**A search among crystals of space group I-4m2 for a given maximum zone-centre phonon frequency without LO shift**

The search looks among 11 crystals of space group I-4m2 for one with a maximum zone-centre phonon frequency without LO shift of 202.03 cm⁻¹ ± 20.00 cm⁻¹. Candidates are calculated one by one with PET-OMat-S in UPET 0.3.1. Earlier calculations give the volume per atom of each candidate, listed below.

| candidate | volume per atom (Å³) |
|---|---|
| In2TlP3 | 27.1 |
| CaCoNiSn2 | 20.7 |
| Si3SnC2 | 15.4 |
| Ga3As2N5 | 13.4 |
| LiLaV2O7 | 12.2 |
| Al2InAsN2 | 16.0 |
| V2GeTe4 | 26.3 |
| Si4Ge5Sn | 23.4 |
| MgZn2Se2S | 23.5 |
| CoNi2Cu | 11.0 |
| Zn2CdSe2S | 24.3 |

The search draws on a trend seen earlier for crystals of space group I-4m2: a larger volume per atom mostly comes with a lower maximum zone-centre phonon frequency without LO shift.

1. We start with Zn2CdSe2S: 269.66 cm⁻¹.
2. Since the value is above the target, the next candidate has a larger volume per atom: V2GeTe4 at 26.3 Å³, giving 209.61 cm⁻¹.

With this result the crystal in question is found, after two runs.